This search looks for the biaxial strain in the (100) plane that brings the volume per atom of ZrTi3Si4 (Pm) to 15.1 Å³ within 0.1 Å³, using the unnamed code with PBE. Only the following settings are available for runs: -2.4, -1.2, 0, +1.2 and +2.4 %.

Running at 0 % first, we obtain 15.7 Å³.

Running -1.2 % next gives 15.4 Å³. This setting was chosen because the value was too high and stretching a crystal usually gives it more volume.

The last two results, joined by a straight line, point to about -2.4 %. Running at the nearest available setting, -2.4 %, gives 15.1 Å³.

That is close enough to 15.1 Å³, and the search ends after three runs.

Every run so far appears in the table below, in the order in which it was made.

| strain (%) | volume per atom (Å³) |
|---|---|
| 0 | 15.7 |
| -1.2 | 15.4 |
| -2.4 | 15.1 |